### Which share of Ta replaced by Sb gives Ta2O5 (Pmmn) the distance to the site's neighbours we want?

For Ta2O5 (Pmmn), which share of Ta replaced by Sb gives a distance to the site's neighbours of 1.9875 Å, within 0.0006 Å? I find out by running PET-MAD-S 1.6+D3(BJ) calculations in UPET 0.3.1. For this exercise, runs are possible at 0, 6.25, 12.5 and 25 % only.

Starting at 25 %, I obtain 1.9762 Å. My first run already used a setting at one end of the range, and its value came out too low. That leaves only settings on one side, so I try 12.5 % next. It gives 1.9787 Å. That step was in the right direction, though too small. At 0 %, further along, I get 1.9873 Å. That is close enough to 1.9875 Å, and the search ends.